### Searching crystals of two elements for a target mean nearest-neighbour distance

Which of 11 crystals of two elements has a mean nearest-neighbour distance of 2.4792 Å, within 0.0400 Å? The mean nearest-neighbour distance is calculated with PBE in the unnamed plane-wave code, one candidate at a time. Known values of the mean atomic mass for the candidates are listed here.

\begin{tabular}{lr}
\hline
candidate & mean atomic mass (u) \\
\hline
Fe3Co5 (Pmm2) & 57.8 \\
Si9C (I-4m2) & 26.5 \\
BaSr3 (Fm-3m) & 100.0 \\
Ag3Sn4 (Amm2) & 114.1 \\
SnO2 (P3\_221) & 50.2 \\
CsF (rock salt) & 76.0 \\
FeCu4 (R-3m) & 62.0 \\
Fe5Co2 (Fmmm) & 56.7 \\
LiAg (P3m1) & 57.4 \\
Al9Co2 (P2\_1/c) & 32.8 \\
GaN (WC type) & 41.9 \\
\hline
\end{tabular}

Earlier results for crystals of two elements show that those with a higher mean atomic mass mostly have a larger mean nearest-neighbour distance. This guides the choice of the next candidate.

1. We start with GaN and obtain 2.1818 Å.
2. Below the target: the next choice is Fe5Co2, with a higher mean atomic mass of 56.7 u, giving 2.4563 Å.

This crystal is the one sought, and the search ends.